Our search covers 15 crystals of three elements. The target is a transverse speed of sound of 1.180 km/s with a tolerance of 0.100 km/s. Each step is one calculation with MACE-MPA-0 in MACE 0.3.16. Earlier calculations provide a useful starting point. The table lists the volume per atom of every candidate.

| candidate | structure | volume per atom (Å³) |
|---|---|---|
| Fe3Co4Pt | Cmmm | 12.2 |
| LuY3O6 | Cm | 13.6 |
| Pd4Se3O | I-42m | 19.1 |
| Mn4CoP | P4/mcc | 11.1 |
| LiAuTe4 | P2/c | 30.2 |
| Al6PtRu5 | C2/m | 13.6 |
| Zr6CN5 | Cmmm | 12.3 |
| Al4CuRh | P4/mmm | 16.6 |
| Cr2AlB | P6_3/mmc | 11.5 |
| InAuSb2 | P-4m2 | 32.9 |
| LiZnP | half-Heusler | 15.9 |
| Ti2MnB6 | R-3m | 8.2 |
| Zr3Nb2O10 | C2/m | 11.1 |
| Hf5TiN6 | C2/m | 11.4 |
| Sc3AlN4 | P-6m2 | 12.6 |

We can make use of earlier results for crystals of three elements. In those, the volume per atom and the transverse speed of sound mostly move in opposite directions, so a larger volume per atom points to a lower transverse speed of sound.

1. Our first calculation is for LiZnP. The transverse speed of sound is 3.505 km/s.
2. The value is above the target. We therefore choose LiAuTe4, which has a larger volume per atom of 30.2 Å³, and obtain 1.144 km/s.

This is within the tolerance of the target, so this crystal is the one we were looking for.